The question to be answered is which of 14 crystals of two elements has a maximum zone-centre phonon frequency without LO shift of 83.2 cm⁻¹, within 20.0 cm⁻¹. The maximum zone-centre phonon frequency without LO shift is calculated for one candidate at a time with PET-OMAD-S in UPET.

The search is guided by the mean atomic mass, which is known for each candidate and given in the table below.

| candidate | mean atomic mass (u) |
|---|---|
| CaS (rock salt) | 36.07 |
| CuIr (P4/mmm) | 127.88 |
| PbCl2 (fluorite) | 92.70 |
| RuS2 (Pa-3) | 55.06 |
| Cd3Pd (Cu3Au type) | 110.91 |
| PdSn2 (fluorite) | 114.61 |
| Si7Ge (Pmm2) | 33.65 |
| Ta5Mo (Cmmm) | 166.78 |
| RuSe2 (Pa-3) | 86.34 |
| W3Si4 (I4/mmm) | 94.84 |
| Si15C (Amm2) | 27.08 |
| PbCl2 (Pnma) | 92.70 |
| WN (P6_3/mmc) | 98.92 |
| RbBi2 (cubic Laves) | 167.81 |

For crystals of two elements, earlier results indicate that the maximum zone-centre phonon frequency without LO shift is mostly lower where the mean atomic mass is higher. This trend is used in choosing the next candidate.

The search is begun with PdSn2, for which 136.7 cm⁻¹ is obtained.

This is too high, so a crystal with a higher mean atomic mass is taken next: CuIr, whose mean atomic mass is 127.88 u. It gives 243.6 cm⁻¹.

For CuIr, the value departs from the target instead of approaching it, which shows that the mean atomic mass is not the only factor. The search goes on. Since the result exceeds the target, the next candidate should have a higher mean atomic mass. RbBi2 is chosen (167.81 u), and 88.6 cm⁻¹ is obtained.

This crystal is therefore the one sought, and the search is ended.